**Adjusting pressure to reach a set Fermi velocity for TiAl (P4/mmm)**

Question: at which pressure does the Fermi velocity of TiAl (P4/mmm) reach 3.69 ×10⁵ m/s, within 0.01 ×10⁵ m/s? Answered by calculations with PBEsol in VASP. Only the following settings are open for runs: 0, 2, 4, 6 and 8 GPa.

Initial setting 0 GPa. Result: 3.66 ×10⁵ m/s. The starting setting was the end of the available range, and its value was too low. The search can move in one direction only. Next: 4 GPa, giving 3.71 ×10⁵ m/s. A linear estimate gives about 2.4 GPa. Run at 2 GPa, nearest possible: 3.69 ×10⁵ m/s. That meets the target 3.69 ×10⁵ m/s within tolerance. Search stopped after three runs.

All runs described above are listed below in the order they were made.

```
pressure (GPa)  mean Fermi velocity (×10⁵ m/s)
0                                         3.66
4                                         3.71
2                                         3.69
```